Finding the share of V replaced by Mo that gives VB2 (P6/mmm) a chosen density

The task: find the share of V replaced by Mo at which VB2 (P6/mmm) has a density of 7.5 g/cm³, within 0.1 g/cm³. We calculate with PET-OMAD-S in UPET. Runs are available at 0, 33.3, 66.7 and 100 % and at no other setting, so the answer must be one of these.

We start with 33.3 % and obtain 6.1 g/cm³. The value lies below the target. A single run gives no direction, so we add a second run at 100 %, which gives 7.5 g/cm³. With this value inside the tolerance, the search is complete after two runs.